### Solution sheet: pressure and the maximum zone-centre phonon frequency without LO shift of SiC (zinc blende)

The target is a maximum zone-centre phonon frequency without LO shift of 803.5 cm⁻¹ for SiC (zinc blende), within 2.0 cm⁻¹. The setting to vary is the pressure. Each run uses PBEsol in Quantum ESPRESSO. The choice of setting is limited to 0, 2, 4 and 8 GPa.

Start at 8 GPa. The result is 819.7 cm⁻¹. Run one used an end setting and came out too high. That leaves settings on one side only. Next is 2 GPa, which gives 796.9 cm⁻¹. A linear estimate from the last two runs gives about 3.7 GPa. The closest setting we can use is 4 GPa. The result is 804.7 cm⁻¹. The value lies within the tolerance, so we stop.